For TiB2 (P6/mmm), we look for the share of Ti replaced by Al that gives a density of 3.2 g/cm³, accepting a deviation of 0.1 g/cm³. The runs are done with Quantum ESPRESSO at the PBEsol level. Each run must use one of the settings 0, 33.3, 66.7 and 100 %. Other settings are not available.

We start at 66.7 % and obtain 3.6 g/cm³. Too high. To learn the direction, we make a second run at 100 %, which yields 3.2 g/cm³. Since this value is within the tolerance, we stop here, after two runs.